**Finding the biaxial strain in the (0001) plane that gives AlH3 (R-3c) a target longitudinal speed of sound**

Which biaxial strain in the (0001) plane brings the longitudinal speed of sound of AlH3 (R-3c) to 8.17 km/s, within 0.02 km/s? Calculations with PBEsol in Quantum ESPRESSO can answer this. It should be said that the calculations are restricted to -0.75, 0, +0.75 and +1.5 %.

At +0.75 %, the calculation gives 7.91 km/s. Too low, but with only one run the direction is unknown. A run at 0 % gave 8.04 km/s. Linearly, the target would be reached at about -0.75 %. The nearest setting available is -0.75 %, and it yields 8.17 km/s. The result is within the tolerance, which ends the search after three runs.